Which of 13 crystals of space group I4/mmm that contain cobalt has a volume per atom of 14.74 Å³, within 0.20 Å³? We calculated the volume per atom with PBE in VASP 6.6.1, one candidate at a time.

The known mean atomic mass of every candidate is listed below.

| candidate | mean atomic mass (u) |
|---|---|
| TiCo3 | 56 |
| ZrGa8Co4 | 68 |
| FeCo2Pd2 | 77 |
| FeCo2Pt2 | 113 |
| Ti4Co4Si7 | 42 |
| CaCo2P2 | 44 |
| Y2CoO4 | 43 |
| HfCd8Co4 | 101 |
| Dy12In3Co2 | 142 |
| FeCo2Ni2 | 58 |
| Sr2Co6As5 | 69 |
| La4PrCo10P10 | 64 |
| HfV2Co2 | 80 |

Among crystals of space group I4/mmm that contain cobalt, a higher mean atomic mass mostly goes with a larger volume per atom, according to earlier results. This trend guided the search. For HfCd8Co4, the first candidate, the volume per atom is 18.00 Å³. To lower the result, we chose FeCo2Pd2, whose mean atomic mass is lower (77 u). This gives 13.03 Å³. A straight line through the last two results points to a mean atomic mass near 85 u. The nearest candidate left is HfV2Co2 (80 u), and it gives 14.64 Å³. Its value matches 14.74 Å³ within the tolerance, so this crystal is the one we looked for.